Here the task is to find, among 9 crystals of four elements, a crystal whose mean nearest-neighbour distance is 2.1616 Å, with a tolerance of 0.0300 Å. Each candidate is calculated separately with PBEsol, running GPAW.

For every candidate the mean atomic mass is known in advance, as the following table shows.

```
candidate    structure  mean atomic mass (u)
Mg2Ge3Sn3O8         Pm                  46.9
Li2WGeSe6           R3                  74.4
TiMnSi2Pb2        C2/m                  95.6
TlSbPBr            R3m                 109.3
NbCr4MoC6        P-6m2                  39.1
NaMnFeAs2         Cmme                  56.7
ZrTiMo4N6        P-3m1                  50.6
LaAlSi2O7           C2                  30.4
K2MgZnF6         Fm-3m                  28.2
```

Earlier results tell me that, for crystals of four elements, the mean nearest-neighbour distance mostly follows the mean atomic mass. This guides which candidate I try next.

I start with Mg2Ge3Sn3O8, whose mean nearest-neighbour distance comes out at 2.0157 Å. The value falls short, so I look for a higher mean atomic mass and pick NaMnFeAs2, at 56.7 u. Its result is 2.5009 Å. Drawing a straight line through the two latest points, I expect the target at a mean atomic mass of about 49.8 u. I take ZrTiMo4N6, at 50.6 u, the nearest one left, and obtain 2.1547 Å. The result lies within the tolerance of the target, which makes this the crystal I wanted.